Finding, among crystals that contain zirconium, a crystal that meets a required formation energy

Which of 10 crystals that contain zirconium has a formation energy of -0.403 eV/atom, within 0.100 eV/atom? Calculations with PBEsol in VASP answer this, one candidate at a time. The volume per atom of each candidate is already known from earlier calculations and is listed in the following table.

```
candidate     structure  volume per atom (Å³)
Zr3Mo3Si2           R32                  16.6
ZrHf2MoN4          P2/m                  11.1
ZrPt8            I4/mmm                  15.4
ZrSiO4          P-42_1m                  10.2
ZrNb2MoO8          Pmm2                  10.2
ZrTa4WC6           P3m1                  11.1
ZrHfTi2Nb2N6       P3m1                  10.5
ZrTl2NiTe4        I-42m                  28.8
Ba2ZrSnSe6       P4/mmm                  28.9
NaLaZr2O6          Pmma                  13.4
```

The candidates are chosen with a rule drawn from earlier results for crystals that contain zirconium, in which those with a larger volume per atom have mostly shown a higher formation energy.

1. Taking ZrHf2MoN4 as the first candidate, we obtain a formation energy of -1.602 eV/atom.
2. Being too low, this points towards a larger volume per atom. The candidate Zr3Mo3Si2, with a volume per atom of 16.6 Å³, gives -0.337 eV/atom.

This meets the target -0.403 eV/atom within the tolerance, and the search among the crystals concludes after two runs.